Finding the pressure that gives PbSe (rock salt) a target minimum direct gap

The task is to find the pressure at which the minimum direct gap of PbSe (rock salt) reaches 0.19 eV, within 0.02 eV. Each run is an SCAN calculation in GPAW 26.7.0. Only the settings 0, 2, 4 and 6 GPa are supported for runs.

The initial run is made at 2 GPa and gives 0.42 eV.

The value is above the target, and the direction is not yet known. A second run is made at 0 GPa, giving 0.54 eV.

The linear estimate from the last two runs is about 5.8 GPa. The run at 6 GPa, the closest available setting, gives 0.19 eV.

This is within the tolerance of the target, and the search ends after three runs.